It was to be determined at which biaxial strain in the (001) plane the band gap of GaAl3N4 (Cm) comes to 3.38 eV within 0.01 eV. Calculations were performed with ABINIT 10.8.3 at the PW91 level. Structural relaxation had been performed with PBEsol before the calculations reported here. The accessible settings are restricted to -1, -0.5, 0, +0.5 and +1 %, and no runs are possible at any other value.

The starting point was 0 %, for which 3.52 eV was found. The first value lies above the target. To establish which way to proceed, a second run was carried out at -1 %. The result was 3.60 eV. As the last step was in the wrong direction, +0.5 %, on the other side, was tried next. The result was 3.46 eV. Drawing a straight line through the last two points yields about +1.36 % for the target. The next run was therefore performed at +1 %, giving 3.38 eV. This lies within the tolerance, and the search is ended.